# A search among crystals of four elements for a crystal with a given Debye temperature

Among 10 crystals of four elements, we seek one whose Debye temperature equals 670.83 K within 9.00 K, evaluating the candidates one after another with PET-MAD-S 1.6 in UPET.

The candidates and their mean nearest-neighbour distances, known from earlier calculations, are listed below.

| candidate | structure | mean nearest-neighbour distance (Å) |
|---|---|---|
| Ga6Sb3AsP2 | P3m1 | 2.48 |
| HfTi3Si2Ge2 | Pm | 2.54 |
| ZrTi3Si4Ge4 | C2 | 2.57 |
| Cs4Hg2Te3S | Pm | 3.02 |
| TaWMo2P4 | Pmm2 | 2.47 |
| K2ZnCdP2 | P-6m2 | 2.79 |
| GaBSbP | P3m1 | 2.15 |
| Al2In2SeS5 | C2 | 2.47 |
| Al2GaPN2 | Cm | 1.99 |
| La2TiMoN4 | P-6m2 | 2.27 |

Previous results for crystals of four elements suggest that their Debye temperature mostly falls as the mean nearest-neighbour distance rises, being lower where the mean nearest-neighbour distance is larger. This relation guided which candidates were tried.

The first candidate is TaWMo2P4, whose Debye temperature comes out as 479.73 K. To raise the result, we choose a crystal with a smaller mean nearest-neighbour distance, GaBSbP at 2.15 Å, which gives 424.94 K. With GaBSbP, the result moves away from the target despite the rule of thumb, so the mean nearest-neighbour distance is not the only factor. The search goes on. With the result too low, the search moves to Al2GaPN2, whose mean nearest-neighbour distance of 1.99 Å is smaller, and obtains 669.99 K. This crystal therefore meets the target of 670.83 K, which completes the search after three runs.